The question is which share of W replaced by Nb gives W4TeSe4S3 (Cm) a mean nearest-neighbour distance of 2.4777 Å, within 0.0020 Å. It was answered by calculations with r2SCAN+D3(BJ) in VASP. Calculations are available only at the following settings: 0, 25, 50, 75 and 100 %.

Starting from 75 %, the first result is 2.5065 Å. The value is above the target. With only one point the direction is not yet known, so we tried 50 % next and got 2.4829 Å. The direction was right, but the step fell short. The next run, at 25 %, gives 2.4785 Å. This is within the tolerance of the target, so the search stops here after three runs.